### Reaching a target mean nearest-neighbour distance in Ni4GeSn (P-6m2) by varying the pressure

We want the pressure at which Ni4GeSn (P-6m2) has a mean nearest-neighbour distance of 2.408 Å. A deviation of up to 0.002 Å is acceptable. The calculations use r2SCAN in GPAW 26.7.0. Runs are available only at 0, 2.5, 5 and 7.5 GPa.

We begin at 7.5 GPa. The result is 2.388 Å. At this point the value is too low. A known fact helps here: pressure usually brings the atoms closer together. It points the search toward 5 GPa. The value for 5 GPa is 2.398 Å. Fitting a straight line to the last two runs gives about 2.5 GPa. So the next run is at 2.5 GPa. It gives 2.408 Å. The target was 2.408 Å. This result lies within the tolerance, so we stop after three runs.

All runs so far are collected below in the order in which they were carried out.

| pressure (GPa) | mean nearest-neighbour distance (Å) |
|---|---|
| 7.5 | 2.388 |
| 5 | 2.398 |
| 2.5 | 2.408 |